To find the biaxial strain in the (100) plane at which SrCuO2 (P4/mmm) has a mean nearest-neighbour distance of 2.0536 Å (within 0.0020 Å), I ran LDA calculations in VASP. Calculations can only be done at -3.6, -2.4, -1.2 and 0 %.

A first calculation at −3.6 % returns 2.0388 Å. So far the value is too low. The next setting follows from the fact that stretching a crystal usually moves its atoms apart, which points to −2.4 %. Its result is 2.0538 Å. That is within the tolerance, so the search stops here.